The aim was to find the biaxial strain in the (001) plane at which MgAl2O4 (spinel) attained a volume per atom of 9.512 Å³ within 0.006 Å³. Calculations were performed with PBEsol in VASP 6.6.1. Only the settings -1.5, -1, -0.5 and 0 % were available for the calculations.

At -1.5 %, the initial run resulted in 9.383 Å³. The value obtained so far was too low. Since stretching a crystal usually gives it more volume, the search moved to -1 %, which gave 9.426 Å³.

A linear estimate based on the last two runs gave about 0.00 %, and the next calculation was made at the nearest setting, 0 %. It gave 9.509 Å³. The target of 9.512 Å³ was thus met within the tolerance, and no further runs were made.

The runs described above were made in the order shown below.

| strain (%) | volume per atom (Å³) |
|---|---|
| -1.5 | 9.383 |
| -1 | 9.426 |
| 0 | 9.509 |